### CsCoCuS2 (I-4m2): finding the strain along [001] under uniaxial stress that gives the wanted mean nearest-neighbour distance

We want the mean nearest-neighbour distance of CsCoCuS2 (I-4m2) to be 2.5829 Å, give or take 0.0007 Å. The setting we change is the strain along [001] under uniaxial stress. Each run is a MACE-MPA-0 calculation in MACE. Pick from 0, +1.5, +3 and +4.5 %. Those are the only settings we can run.

The first run, at 0 %, gives 2.5749 Å.

The last value was too low. Since stretching a crystal usually moves its atoms apart, the right move is toward +1.5 %. The result there is 2.5789 Å.

A straight line through the last two runs reaches the target at about +3.0 %. The nearest available setting is +3 %. It gives 2.5834 Å.

This is close enough to the target of 2.5829 Å, and we stop after three runs.